The pressure required for a chosen lattice parameter c in ZrSnPb2O6 (R3m)

Question: at which pressure does the lattice parameter c of ZrSnPb2O6 (R3m) reach 14.0257 Å, within 0.0100 Å? We answer it with calculations using LDA in CP2K. The available settings are 0, 2.5, 5 and 7.5 GPa. There are no runs at any other setting.

First run, at 0 GPa: 14.3154 Å. Current value: too high. The physics says that pressure usually shortens the lattice parameters, so the next setting is 5 GPa, and it yields 14.1151 Å. Draw a straight line through the last two points: it hits the target near 7.2 GPa. We take 7.5 GPa, the closest setting, and get 14.0280 Å. That meets the target of 14.0257 Å within the tolerance, which ends the search.